Screening crystals that contain tin for longitudinal speed of sound

Among 9 crystals that contain tin, which has a longitudinal speed of sound of 3.8 km/s, within 0.1 km/s? We calculate the longitudinal speed of sound for one candidate after another with PBEsol in SIESTA.

From earlier calculations, the candidates have the following volume per atom:

| candidate | volume per atom (Å³) |
|---|---|
| HfTiSn2S8 (C2/m) | 22.0 |
| SnPbSO2 (P4/mmm) | 17.3 |
| Sn3As4 (P-43m) | 27.5 |
| LaSn3 (Cu3Au type) | 27.0 |
| Hg2SnS3 (P-3m1) | 21.3 |
| Na2SnO3 (Cmcm) | 15.1 |
| Sn3Se2S (Immm) | 26.1 |
| CdSnAs2 (P-4m2) | 28.5 |
| Mg2SiSnAs4 (I-4) | 25.8 |

Earlier results for crystals that contain tin show that those with a larger volume per atom mostly have a lower longitudinal speed of sound. This guides the choice of the next candidate.

Start with Mg2SiSnAs4. The result is 4.7 km/s. This result is too high. A crystal with a larger volume per atom is tried next. That is CdSnAs2, with a volume per atom of 28.5 Å³. It gives 3.8 km/s. Since this agrees with the target 3.8 km/s, the crystal sought has been found.